# Searching crystals that contain zirconium for a given band gap

Here the question is which of 12 crystals that contain zirconium has a band gap of 2.386 eV, within 0.200 eV. To answer it, I calculate the band gap with HSE06 in VASP 6.6.1, one crystal at a time. The geometries were fixed in advance by a relaxation with r2SCAN, and these calculations used them as they were.

For every candidate I already know the mean atomic mass, as the following table shows.

| candidate | structure | mean atomic mass (u) |
|---|---|---|
| Zr3Hf3SN6O2 | Cm | 63.82 |
| ZrHfSnSe6 | P3m1 | 95.81 |
| Zr2HfS6 | P-3m1 | 61.48 |
| Zr2SiGeO8 | I-4 | 34.26 |
| ZrHfGe2O6 | Pmm2 | 51.10 |
| Zr2Hf2SeS7 | Cm | 70.23 |
| Zr2TiO6 | P-3m1 | 36.26 |
| ZrHfTi2O8 | C2/m | 41.12 |
| ZrSe2 | I4_1/amd | 83.06 |
| ZrSnS4 | P-4m2 | 56.36 |
| ZrHfTi2O8 | C222 | 41.12 |
| BaZrO3 | cubic perovskite | 55.31 |

Within crystals that contain zirconium, the earlier data show that a higher mean atomic mass usually means a smaller band gap. This guides which crystal I look at next. First I calculate Zr2SiGeO8, which gives 5.923 eV. Since the value is too high, I choose a crystal with a higher mean atomic mass, namely Zr2Hf2SeS7 at 70.23 u. Its result is 1.147 eV. From the last two results, a straight line suggests a mean atomic mass near 60.90 u. I take Zr2HfS6, the nearest of those left at 61.48 u, and obtain 0.654 eV. For Zr2HfS6 the result went against the rule of thumb and away from the target. This tells me that more than the mean atomic mass matters, and I go on with the search. Since the value is too low, I choose a crystal with a lower mean atomic mass, namely ZrHfTi2O8 (C2/m) at 41.12 u. Its result is 3.594 eV. If I draw a straight line through the last two results, the target falls at a mean atomic mass of about 49.49 u. The closest remaining candidate is ZrHfGe2O6, at 51.10 u, and it yields 2.341 eV. With this crystal I have found the one with 2.386 eV, after five runs in all.